For TaW2Mo (P2/m), we look for the strain along [010] under uniaxial stress at which the density comes to 16.142 g/cm³ within 0.006 g/cm³. All runs use SevenNet-0 and are done in SevenNet 0.13.0. Runs can be done at -2, -1, 0, +1 and +2 %, but not at any setting in between or beyond.

The first run, at 0 %, gives 16.112 g/cm³.

The value we have is too low, and we know that stretching a crystal usually lowers its density. That points us to -1 %. This run gives 16.140 g/cm³.

That is close enough to the target of 16.142 g/cm³, so the search ends after two runs.